The question here is at which biaxial strain in the (0001) plane the minimum direct gap of YIn2BiO6 (P-3m1) reaches 2.287 eV, to within 0.009 eV. We answer it with PBE calculations in CP2K 2026.2. Structures were not relaxed in these runs but taken from a prior relaxation with PBEsol. The runs are restricted to 0, +1.5, +3 and +4.5 %. No other settings can be used.

At +1.5 %, the first value obtained is 2.306 eV. This is above the target. With only one point, the direction is not yet clear, so we try +4.5 % next, which gives 2.382 eV.

That moved away from the target, so we turn round and try 0 %, on the other side, which gives 2.260 eV. The target of 2.287 eV sits between the values for the adjacent settings 0 % and +1.5 %, and neither lies within the tolerance. The search therefore stops with no setting found. The best of the two is +1.5 %, at 2.306 eV, and linear interpolation suggests the target would be reached at about +0.9 %.